Calculations with r2SCAN in VASP, made for one candidate at a time, are to find which of 11 crystals that contain gallium has a volume per atom of 13.483 Å³, within 0.600 Å³. The search can draw on the mean atomic mass of each candidate, already known and given in the table below.

| candidate | structure | mean atomic mass (u) |
|---|---|---|
| Ga2Au2C3 | R3m | 81.35 |
| Al2GaInSb4 | P-42m | 90.69 |
| GaSb2 | Pa-3 | 104.41 |
| AlGaPN | Pmn2_1 | 35.42 |
| AgGaS2 | I-42d | 60.43 |
| Y2ScGaN4 | Cm | 43.56 |
| Sc2GaP3 | P-6m2 | 42.09 |
| AlGa2InO6 | R3 | 37.72 |
| GaCuSiSe4 | Ama2 | 68.18 |
| Sc3GaN4 | Pm-3m | 32.58 |
| K2GaBO4 | F-43m | 27.84 |

Among crystals that contain gallium, a higher mean atomic mass has mostly gone together with a larger volume per atom in earlier results, and the choice of candidates follows this trend. First, Sc2GaP3 is calculated. Its volume per atom comes out as 18.577 Å³. The value exceeds the target, so the search moves to a lower mean atomic mass, taking K2GaBO4 (27.84 u). Its result is 13.512 Å³. This crystal meets the target, and the search ends after two runs.